**Crystals of four elements selected by their minimum direct gap**

One by one, 12 crystals of four elements are calculated with r2SCAN+rVV10 in VASP 6.6.1, with the goal of finding a minimum direct gap of 1.980 eV within 0.050 eV. All calculations start from crystal structures that were first relaxed with r2SCAN+D3(BJ). For every candidate, the mean atomic mass is known in advance and is given in the following table.

```
candidate           mean atomic mass (u)
TiN2O6F2 (P-3m1)                      19
WMo3Se2S6 (Cm)                        68
K2CdBr2F2 (P4/mmm)                    55
ZnSnTeSe (P-6m2)                      98
Al3B3PN5 (Cm)                         18
Ga2In4TeSe5 (Cm)                      93
AuSbP2Se6 (C2)                        85
InB3As2N2 (Imm2)                      41
Sc2BiSbTe6 (Pm)                      119
HfPtSe3S (P3m1)                      107
Bi2As4Te8Se (Cm)                     121
BiSbTeSe2 (R3m)                      123
```

Among crystals of four elements, a higher mean atomic mass has mostly gone together with a smaller minimum direct gap in earlier results, and the search makes use of this.

We begin with Sc2BiSbTe6, for which the calculation gives 0.975 eV. This is too low, so a crystal with a lower mean atomic mass is chosen next: WMo3Se2S6, with a mean atomic mass of 68 u. It gives 1.558 eV. Fitting a straight line to the last two results places the target at a mean atomic mass of about 31 u. Among those left, InB3As2N2 with 41 u comes closest, and the calculation returns 1.246 eV. The result for InB3As2N2 moved away from the target, against the rule of thumb, so the mean atomic mass is evidently not all that matters. The search continues. As the value is too low, the next candidate should have a lower mean atomic mass. For Al3B3PN5, with 18 u, the calculation gives 1.982 eV. Since this result falls within the tolerance, this is the crystal that was sought, found after four runs.